**Selection by elastic constant C12 among crystals with the cubic perovskite structure that contain oxygen**

The task is to find which of 12 crystals with the cubic perovskite structure that contain oxygen has an elastic constant C12 of 85.0 GPa, within 2.0 GPa. The elastic constant C12 is calculated for one candidate at a time with PBEsol in the unnamed plane-wave code.

The candidates and their volume per atom, as obtained in earlier calculations, are as follows.

\begin{tabular}{lr}
\hline
candidate & volume per atom (Å³) \\
\hline
PaBaO3 & 17.511 \\
NbPbO3 & 13.176 \\
HfSnO3 & 13.847 \\
SrTiO3 & 11.783 \\
YAlO3 & 9.931 \\
CaSiO3 & 9.105 \\
SrHfO3 & 13.845 \\
CaGeO3 & 10.449 \\
ZrCdO3 & 13.680 \\
TiBiO3 & 12.050 \\
BaZrO3 & 14.614 \\
VAlO3 & 9.230 \\
\hline
\end{tabular}

Earlier results for crystals with the cubic perovskite structure that contain oxygen show that those with a larger volume per atom mostly have a lower elastic constant C12. This trend guides the choice of candidates here. The first calculation, for YAlO3, yielded 121.0 GPa. Too high. Following the rule of thumb, NbPbO3 was chosen next for its larger volume per atom of 13.176 Å³, and it gave 119.5 GPa. The result exceeds the target. The next candidate is therefore PaBaO3, whose volume per atom is larger at 17.511 Å³. Its result was 72.0 GPa. The result falls short of the target. The next candidate is therefore HfSnO3, whose volume per atom is smaller at 13.847 Å³. Its result was 90.6 GPa. Drawing a straight line through the previous two results pointed to a volume per atom of about 14.950 Å³. Among those left, BaZrO3 (14.614 Å³) was closest. Its result was 82.7 GPa. After five runs, no crystal meeting the condition has been found. The results and the search rule together place the volume per atom of the wanted crystal between 13.847 Å³ and 14.614 Å³, a range that no remaining candidate occupies. Nearest to the target of 85.0 GPa was BaZrO3, with 82.7 GPa.